We screened 10 films that contain indium for an ionisation energy of 5.00 eV, within 0.03 eV, by calculating one candidate at a time with PBE+D4 in CP2K. Structural relaxation had been performed beforehand with PBE. Values of the band gap from earlier calculations were available for all candidates and are given below.

| candidate | crystal structure | film | band gap (eV) |
|---|---|---|---|
| In2AsP(11-20) | R3m | 6.4 Å | 0.64 |
| Ga2InAsP2(100) | Imm2 | 8.1 Å | 1.27 |
| InCuSe2(110) | I-42d | 8.3 Å | 0.61 |
| LuInO3(100) | C2/m | 17.5 Å | 1.91 |
| InAs(110) | zinc blende | 8.7 Å | 0.81 |
| GaInAsP(11-20) | R3m | 10.3 Å | 0.95 |
| Al2InAs2P(100) | Imm2 | 4.1 Å | 1.93 |
| AlIn2N3(100) | Cmc2_1 | 15.4 Å | 0.80 |
| In2SbAs(100) | Pmn2_1 | 4.5 Å | 1.24 |
| CuInS2(110) | I-42d | 7.9 Å | 0.68 |

Previous results on films that contain indium showed the band gap and the ionisation energy mostly rising together, those with a larger band gap having a higher ionisation energy. This guided the search.

The search started with Ga2InAsP2(100) and obtained 5.19 eV. To lower the result, we selected GaInAsP(11-20), whose band gap of 0.95 eV was smaller, and obtained 5.08 eV. A linear estimate based on the last two results gave a band gap of about 0.72 eV. The candidate CuInS2(110), with 0.68 eV, was closest and resulted in 5.06 eV. Since the value exceeded the target, the next candidate was chosen with a smaller band gap. The calculation for InCuSe2(110) (0.61 eV) yielded 4.98 eV. This value fell within the tolerance, so the crystal was accepted and the search was concluded.